Goal: among 12 crystals that contain lanthanum, one with a mean nearest-neighbour distance of 2.01 Å, within 0.05 Å. I run MACE-MPA-0 in MACE on the candidates one after the other. Candidates with their mean atomic mass, known in advance:

```
candidate           mean atomic mass (u)
LaCuSeO (P4/nmm)                    74.4
Ca2LaNbO6 (P4/mmm)                  40.8
LaScCO (R3m)                        53.0
La2YAl3O9 (Cmmm)                    39.4
LaTiTeO2 (P4/mmm)                   69.3
La4Y2O9 (R3)                        58.5
LaIr5 (P6/mmm)                     183.3
LaTiNO2 (Pmma)                      46.6
LaBi (rock salt)                   173.9
RbLaCuO3 (Imm2)                     56.0
LaTeBr (Pnma)                      115.5
LaYH2O4 (Pm)                        36.7
```

I go by a trend among crystals that contain lanthanum: a higher mean atomic mass usually comes with a larger mean nearest-neighbour distance.

I started with Ca2LaNbO6 and got 2.25 Å.

To bring the value down I chose LaYH2O4, whose mean atomic mass of 36.7 u is lower. Its result is 1.66 Å.

That is too low, so next is a crystal with a higher mean atomic mass: La2YAl3O9, at 39.4 u. It gives 2.04 Å.

Good enough: this crystal meets the target, and it took three runs.